**Finding the number of layers that gives AlCl3 (C2/m) the wanted electron affinity**

At which number of layers does the electron affinity of AlCl3 (C2/m) come to 2.064 eV, within 0.008 eV? We answer this with calculations using PBE+D3(BJ) in SIESTA. The calculations start from structures that had already been relaxed with r2SCAN+D3(BJ). Calculations were possible only at 1, 2, 3 and 4 layers.

The first run, at 4 layers, gives 2.228 eV. Our first run used the outermost setting there is, and the value it gave is too high. That leaves just one side to explore, so we move on to 3 layers, which yields 2.204 eV. Still short of the target after a step in the right direction, we move on to 1 layer and get 2.062 eV. That is close enough to the target of 2.064 eV, and the search stops after three runs.

For reference, every run from this section is collected in the following table, in the order it was carried out.

```
layers	electron affinity (eV)
4	2.228
3	2.204
1	2.062
```